# Which of the films with (11-20) faces has the wanted ionisation energy

The task was to find a crystal with an ionisation energy of 4.4 eV, within 0.1 eV, among 15 films with (11-20) faces. Calculations used r2SCAN in the unnamed plane-wave code, one crystal after another. We did not relax the structures here. That had been done earlier with PBE.

The band gap of every candidate was already known from earlier calculations. Here they are.

| candidate | crystal structure | film | band gap (eV) |
|---|---|---|---|
| RbLuSO(11-20) | R3m | 5.5 Å | 2.426 |
| ScInN2(11-20) | R-3m | 6.5 Å | 0.246 |
| In2SbP(11-20) | P3m1 | 4.4 Å | 1.874 |
| Cd4SeS3(11-20) | P3m1 | 10.6 Å | 1.958 |
| ZrCdSeC(11-20) | P3m1 | 4.0 Å | 1.456 |
| Al2Ga2InSb5(11-20) | R3m | 8.9 Å | 0.981 |
| Y2Ni2BiSb(11-20) | R3m | 4.5 Å | 0.436 |
| MgZn3Se2S2(11-20) | P3m1 | 8.0 Å | 2.842 |
| GaInAs2(11-20) | R3m | 8.4 Å | 1.248 |
| GaInN2(11-20) | R3m | 5.1 Å | 0.788 |
| NbSiC2(11-20) | P3m1 | 4.8 Å | 0.440 |
| Si2GeSn(11-20) | P3m1 | 4.1 Å, H-capped | 2.770 |
| ZnCdSe2(11-20) | R3m | 4.2 Å | 2.491 |
| GaInAsN(11-20) | R3m | 5.6 Å | 0.301 |
| Sn4PbTe2S3(11-20) | R3m | 4.3 Å | 1.408 |

We relied on a trend seen in films with (11-20) faces. Where the band gap was larger, the ionisation energy was mostly higher too. The next candidate was picked on that basis. The search began with GaInN2(11-20), which gave 5.3 eV. This was too high. We picked ScInN2(11-20), with a smaller band gap of 0.246 eV. The result was 4.4 eV. That was within the tolerance, so this crystal was the one sought. No more crystals were tried.